Here the task is to find, among 12 crystals that contain selenium, a crystal whose minimum direct gap is 1.434 eV, with a tolerance of 0.060 eV. Each candidate is calculated separately with HSE06, running VASP 6.6.1. These values rest on structures that had already been relaxed, using r2SCAN+D3(BJ) rather than the present method. For every candidate the mean atomic mass is known in advance, as the following table shows.

<table>
<tr><th>candidate</th><th>mean atomic mass (u)</th></tr>
<tr><td>ScSb3Te2Se4 (Cm)</td><td>98</td></tr>
<tr><td>Hf2TiSe6 (P-3m1)</td><td>98</td></tr>
<tr><td>Ga2In2TeSe3 (P3m1)</td><td>92</td></tr>
<tr><td>ZrSe3 (P2_1/m)</td><td>82</td></tr>
<tr><td>ZrTiSeS3 (P3m1)</td><td>52</td></tr>
<tr><td>Zr2HfSe3S3 (P3m1)</td><td>77</td></tr>
<tr><td>GaTlTeSe (R3m)</td><td>120</td></tr>
<tr><td>W4Te3Se5 (P3m1)</td><td>126</td></tr>
<tr><td>SnSeS (P3m1)</td><td>77</td></tr>
<tr><td>InSe (P6_3/mmc)</td><td>97</td></tr>
<tr><td>Sb4Te3Se2S (Cm)</td><td>106</td></tr>
<tr><td>WMoTe2Se2 (P-6m2)</td><td>115</td></tr>
</table>

I rely on a pattern seen earlier for crystals that contain selenium: those with a higher mean atomic mass mostly show a smaller minimum direct gap. For SnSeS, the first candidate, I find 2.224 eV. That is too high, so I turn to a crystal with a higher mean atomic mass: ScSb3Te2Se4, at 98 u. It gives 1.264 eV. A straight line through the last two results puts the target at a mean atomic mass of about 94 u. Of the crystals left, Ga2In2TeSe3 comes nearest, at 92 u, and it gives 0.643 eV. Contrary to what the rule of thumb suggests, Ga2In2TeSe3 is further from the target than before. The mean atomic mass alone does not settle the matter, so I go on. Since the value lies below the target, I choose a crystal with a lower mean atomic mass. This is ZrSe3 (82 u), which gives 1.398 eV. That is within the tolerance, so this is the crystal I was looking for.